Screening crystals that contain indium by mean nearest-neighbour distance

Task: which of 11 crystals that contain indium has a mean nearest-neighbour distance of 1.993 Å, within 0.040 Å? We calculate the mean nearest-neighbour distance with r2SCAN in VASP 6.6.1, one candidate at a time.

We already know the mean atomic mass of all candidates. The table gives it.

| candidate | structure | mean atomic mass (u) |
|---|---|---|
| GaIn5P6 | P3m1 | 69.1 |
| In4Ag3 | Amm2 | 111.8 |
| Al3In2N5 | R-3m | 38.1 |
| AlGaInSb3 | P6_3mc | 96.1 |
| Al5InN6 | P2/m | 27.8 |
| GaIn3Te4 | I422 | 115.6 |
| Ga2In2GeO8 | C2/m | 43.8 |
| YScIn2N4 | P2/m | 52.4 |
| LiIn2Ag | P4/mmm | 86.1 |
| AlGaIn4N6 | P3 | 53.3 |
| GaIn2Sb3 | Imm2 | 110.8 |

For crystals that contain indium, earlier results show that a higher mean atomic mass mostly goes with a larger mean nearest-neighbour distance. We use this to pick the next candidate.

1. Candidate 1 is YScIn2N4. We get a mean nearest-neighbour distance of 2.320 Å.
2. The result is too high, so we go to a lower mean atomic mass. The next candidate is Al5InN6 (mean atomic mass 27.8 u). We get 2.032 Å.

This is the crystal we were looking for.